For 9 films with (0001) faces, the minimum direct gap is computed candidate by candidate with PBEsol in GPAW 26.7.0 until one reaches 1.172 eV within 0.090 eV. Earlier calculations give the mean nearest-neighbour distance of each candidate:

| candidate | crystal structure | film | mean nearest-neighbour distance (Å) |
|---|---|---|---|
| Sn3N4(0001) | P6_3/m | 3.4 Å | 2.012 |
| Ga2Se3(0001) | P6_122 | 9.6 Å | 2.391 |
| Y2O3(0001) | R-3c | 10.0 Å | 2.153 |
| Rh2O3(0001) | R-3c | 9.2 Å | 1.972 |
| Na3P(0001) | P6_3/mmc | 17.5 Å | 2.876 |
| Al2O3(0001) | R-3c | 4.3 Å | 1.750 |
| SrCd2As2(0001) | P-3m1 | 14.7 Å | 2.756 |
| Bi(0001) | R-3m | 3.9 Å | 3.074 |
| In2O3(0001) | R-3c | 4.8 Å | 2.028 |

Candidates are ordered using a trend found earlier for films with (0001) faces, in which a larger mean nearest-neighbour distance mostly goes with a smaller minimum direct gap.

For Na3P(0001), the first candidate, the calculated minimum direct gap is 0.480 eV.

The last value lies below the target. Moving to a smaller mean nearest-neighbour distance, SrCd2As2(0001) (2.756 Å) is calculated, and 0.224 eV is obtained.

The value for SrCd2As2(0001) does not follow the expected dependence on mean nearest-neighbour distance. The search proceeds with the remaining candidates. To bring the result up, Ga2Se3(0001) is calculated next, with a smaller mean nearest-neighbour distance of 2.391 Å. It gives 1.200 eV.

This crystal meets the criterion. The search ends after three runs.